Among 8 crystals that contain caesium, one with an effective electron mass of 1.01 mₑ within 0.10 mₑ is sought. SCAN calculations in VASP 6.6.1 treat one candidate at a time. Structures used here come from an earlier relaxation with r2SCAN.

The following values of band gap come from earlier calculations on the candidates.

```json
[
  {"candidate": "CsKTiAg2Te4 (Pma2)", "band gap (eV)": 1.07},
  {"candidate": "CsLiMoS4 (F-43m)", "band gap (eV)": 1.79},
  {"candidate": "CsInMoS4 (F-43m)", "band gap (eV)": 1.08},
  {"candidate": "Cs2SnBr4Cl2 (I4/mmm)", "band gap (eV)": 1.95},
  {"candidate": "CsCuMoS4 (F-43m)", "band gap (eV)": 1.69},
  {"candidate": "Cs2PdF6 (Fm-3m)", "band gap (eV)": 2.91},
  {"candidate": "CsAgMoS4 (F-43m)", "band gap (eV)": 2.05},
  {"candidate": "Cs2Te3 (Cmc2_1)", "band gap (eV)": 0.73}
]
```

In earlier results for crystals that contain caesium, those whose band gap is larger mostly have a larger effective electron mass. The selection follows this rule, restricted to crystals that contain caesium. A first calculation for Cs2PdF6 yields 3.19 mₑ. The next candidate, CsCuMoS4, has a smaller band gap of 1.69 eV and gives 1.12 mₑ. Too high: the search moves to a smaller band gap, choosing CsInMoS4 (1.08 eV). The result is 0.98 mₑ. This crystal is the one that was looked for. No further candidates are checked.